**Matching a given ionisation energy among films that contain antimony**

The aim is to find which of 10 films that contain antimony has an ionisation energy of 5.2 eV, within 0.1 eV. The ionisation energy is calculated for one candidate at a time with PBEsol in the unnamed plane-wave code.

Earlier calculations give the following values of mean nearest-neighbour distance for the candidates.

| candidate | crystal structure | film | mean nearest-neighbour distance (Å) |
|---|---|---|---|
| Ga5Sb3As2(100) | Imm2 | 8.4 Å | 2.52 |
| In2SbAs(110) | I-42d | 8.9 Å | 2.67 |
| Li3SbO4(100) | I4/mmm | 8.3 Å | 1.98 |
| ScNiSb(110) | half-Heusler | 19.2 Å | 2.57 |
| Li4CuAuSb2(11-20) | R3m | 9.0 Å | 2.62 |
| PtSbAs(001) | P2_13 | 12.4 Å | 2.51 |
| Hf2InPt2Sb(110) | I-42d | 4.5 Å | 2.62 |
| In3SbAsP(100) | Imm2 | 6.5 Å | 2.63 |
| In5Sb2P3(100) | Imm2 | 6.5 Å | 2.59 |
| Al2GaSb3(11-20) | P3m1 | 4.3 Å | 2.61 |

For films that contain antimony, a larger mean nearest-neighbour distance has in earlier results usually been accompanied by a lower ionisation energy. The next candidate was selected accordingly. The first candidate is ScNiSb(110), with a calculated ionisation energy of 3.9 eV. Since the result is too low, Li3SbO4(100) is chosen next for its smaller mean nearest-neighbour distance of 1.98 Å. Its calculated value is 6.0 eV. The value exceeds the target. The next candidate therefore has a larger mean nearest-neighbour distance: PtSbAs(001), at 2.51 Å, which gives 4.8 eV. Within the set of candidates, the search produced no match. According to the results and the rule governing the search, a mean nearest-neighbour distance between 1.98 Å and 2.51 Å would be required. No untried candidate has a value in this interval. The result closest to it was 4.8 eV, for PtSbAs(001).